**Finding a crystal with a wanted density among crystals that contain boron**

Here we look for a crystal with a density of 3.088 g/cm³, within 0.300 g/cm³, among 14 crystals that contain boron. One candidate at a time is calculated with PBE using VASP.

We already know the mean atomic mass of all candidates. It is listed below.

| candidate | structure | mean atomic mass (u) |
|---|---|---|
| ZrAl3B3N | P-62m | 27.33 |
| BAs | Imm2 | 42.87 |
| RuB3 | Cu3Au type | 33.38 |
| Ga4BAs3 | R3m | 64.31 |
| ScB2N3 | P6/mmm | 18.10 |
| HfBF | P4_2/mmc | 69.43 |
| BBi | NiAs type | 109.89 |
| BAs2 | P6/mmm | 53.55 |
| BP2 | P4_2 | 24.25 |
| Ta2B2O | P-3m1 | 79.90 |
| Si2B3 | Cm | 17.72 |
| B2P3 | R-3m | 22.91 |
| B2C | P-1 | 11.21 |
| ScB2Sb3 | P4mm | 71.98 |

Earlier results for crystals that contain boron show that those with a higher mean atomic mass mostly have a higher density. We can use this to guide the choice.

First on the list is Ga4BAs3, which gives a density of 5.083 g/cm³.

That is too high, so next is a crystal with a lower mean atomic mass: BAs, at 42.87 u. It gives 5.092 g/cm³.

Contrary to expectation, BAs moved the result away from the target. The mean atomic mass alone does not decide the outcome, and the search goes on. Because the result is too high, we choose B2P3, whose mean atomic mass of 22.91 u is lower. Its result is 2.960 g/cm³.

Here we have found the crystal we wanted, after three runs.